## Search over biaxial strain in the (001) plane for a set volume per atom in BaCaNb2O6 (P4/mmm)

Target: a volume per atom of 12.3 Å³ for BaCaNb2O6 (P4/mmm), within 0.1 Å³. The setting varied is biaxial strain in the (001) plane, and each run uses PBEsol in VASP. Only the following settings can be calculated: -4.5, -3, -1.5 and 0 %.

The first run, at 0 %, gives 13.0 Å³. The value so far is too high. Since stretching a crystal usually gives it more volume, the next setting is −3 %, which gives 12.5 Å³. By a linear estimate the target lies at about −4.2 %. The nearest setting is −4.5 %, and it returns 12.2 Å³. This is within the tolerance, so the search ends.